Search among point defects in crystals that contain nitrogen for a set defect formation energy

Search among 9 point defects in crystals that contain nitrogen for a defect formation energy of 2.5 eV, tolerance 0.3 eV. Method: r2SCAN in VASP, one candidate per run. Outward shift of the neighbours for each candidate, known from earlier calculations:

| candidate | crystal structure | defect | mean outward shift of neighbours (Å) |
|---|---|---|---|
| ZrHfN2 | R-3m | Hf-on-Zr antisite, cell of 28 atoms | −0.051 |
| TiWN2 | P3m1 | N vacancy (next to 3 Ti and 1 W), cell of 31 atoms | −0.163 |
| HfTiN2 | Pmmn | Hf-on-Ti antisite, cell of 32 atoms | 0.015 |
| Sc6ZnGeN8 | P-42m | Zn-on-Sc antisite (site 3 of 3), cell of 32 atoms | −0.036 |
| ZrHf2CN2 | P-3m1 | C vacancy, cell of 23 atoms | 0.054 |
| Sn3N4 | Fd-3m | Sn vacancy (6-fold site), cell of 27 atoms | 0.153 |
| ZrHfTiN3 | P3m1 | N vacancy (next to 3 Ti and 3 Zr), cell of 23 atoms | 0.058 |
| YSc5N6 | P-3m1 | N vacancy (site 2 of 3), cell of 35 atoms | 0.106 |
| Al3Ga2InN6 | Cm | Al vacancy (site 3 of 3), cell of 35 atoms | 0.236 |

In earlier results for point defects in crystals that contain nitrogen, outward shift of the neighbours and defect formation energy mostly rise together. A larger outward shift of the neighbours points to a higher defect formation energy. The next candidate is picked on that basis.

1. We start with the N vacancy in ZrHfTiN3. Result: 3.4 eV.
2. Too high. Next is a crystal with a smaller outward shift of the neighbours: the C vacancy in ZrHf2CN2, at 0.054 Å. It gives 2.4 eV.

This is the crystal that was looked for. The search ends after two runs.